### Finding the share of Zn replaced by Cu that gives Zn4Te3S (P-43m) the lattice parameter a we want

So, for Zn4Te3S (P-43m): which share of Zn replaced by Cu brings its lattice parameter a to 5.9875 Å, to within 0.0040 Å? We'll work it out with PBE, using GPAW. The runs are limited to 0, 6.25, 12.5 and 25 %, with nothing in between.

Starting at 6.25 %, we get 5.9692 Å. We're under the target. To see which way things go, we try 25 %, and that gives 5.9178 Å. The last change went the wrong way. On the other side, at 0 %, we get 5.9886 Å. This is close enough to 5.9875 Å, within the tolerance, so the search is done after three runs.